This entry records a search for the biaxial strain in the (001) plane that brings the density of Si2GeO6 (C2) to 2.97 g/cm³, with a tolerance of 0.01 g/cm³. Each run uses PET-OMat-S in UPET. The settings open to calculation are limited to -0.75, 0, +0.75 and +1.5 %.

A first run at 0 % yields 3.04 g/cm³. At this stage the result is too high. It is known that stretching a crystal usually lowers its density, so the search moved to +0.75 %, which gave 3.00 g/cm³.

On a linear estimate from the two latest runs, the target lies near +1.31 %. The nearest setting is +1.5 %, giving 2.97 g/cm³. As this is within the tolerance around the target, the search ends.